At which biaxial strain in the (0001) plane does the volume per atom of Co2PBr (P-6m2) reach 13.94 Å³, within 0.01 Å³? We answer this with r2SCAN calculations in VASP. Runs are only possible at the settings -1.5, -1, -0.5 and 0 %.

The first run, at −0.5 %, gives 14.13 Å³. Stretching a crystal usually gives it more volume. With the value so far too high, the search continues at −1.5 %, which yields 13.94 Å³. The result lies within the tolerance, and the search ends after two runs.